To find a crystal among 14 crystals that contain hafnium whose volume per atom equals 16.19 Å³ within 0.30 Å³, we calculated the volume per atom candidate by candidate using r2SCAN in the unnamed plane-wave code.

As a guide to the search, the table below lists the mean atomic mass of each candidate, which is already known.

| candidate | structure | mean atomic mass (u) |
|---|---|---|
| ZrHfSn2O6 | R3m | 60.31 |
| HfTi2MoSi4 | Pmmm | 60.31 |
| HfNbO4 | Cmmm | 55.90 |
| BaSc2HfO6 | R32 | 50.17 |
| HfSiSnC | P3m1 | 84.32 |
| Zr4Hf2C3N3 | Cm | 66.66 |
| Hf2Nb4C3 | C2/m | 84.96 |
| HfCdCu2O4 | P-3m1 | 60.25 |
| HfCu3 | P6_3/mmc | 92.28 |
| HfSe2 | P2_1/c | 112.14 |
| HfVMo2 | P2/m | 105.33 |
| Zr2HfNbN4 | I-4m2 | 63.73 |
| HfVSn2O8 | Immm | 49.57 |
| HfTi4N4 | I4/m | 47.33 |

Among crystals that contain hafnium, earlier results indicate that a higher mean atomic mass is mostly accompanied by a larger volume per atom. This relation was used to select the next candidate. We began with HfVSn2O8, for which the calculation yields 11.67 Å³. The value falls short of the target, and we therefore selected Hf2Nb4C3, whose mean atomic mass of 84.96 u is higher. Its calculation gives 14.77 Å³. A straight line through the last two results puts the target at a mean atomic mass of about 101.17 u. Of those left, HfVMo2 comes nearest (105.33 u), and it gives 16.26 Å³. With agreement within the tolerance, this crystal is the one sought, found after three runs.